### CoGe (R-3m): finding the biaxial strain in the (11-20) plane that gives a chosen volume per atom

The task is to find the biaxial strain in the (11-20) plane that gives CoGe (R-3m) a volume per atom of 12.44 Å³, to within 0.01 Å³. The volume per atom is calculated with PBEsol in GPAW. The available runs are limited to -0.5, 0, +0.5 and +1 %.

The search starts at 0 %, where the value is 12.33 Å³. The value so far is too low. It is known that stretching a crystal usually gives it more volume. The next setting is therefore +0.5 %, on the side this points to. It gives 12.38 Å³.

By a linear estimate, the target lies at about +1.10 %. The closest setting we can use is +1 %, which gives 12.44 Å³. This meets the target of 12.44 Å³ within the tolerance. The search stops after three runs.

The table below lists all runs described above in the order in which they were made.

| strain (%) | volume per atom (Å³) |
|---|---|
| 0 | 12.33 |
| 0.5 | 12.38 |
| 1 | 12.44 |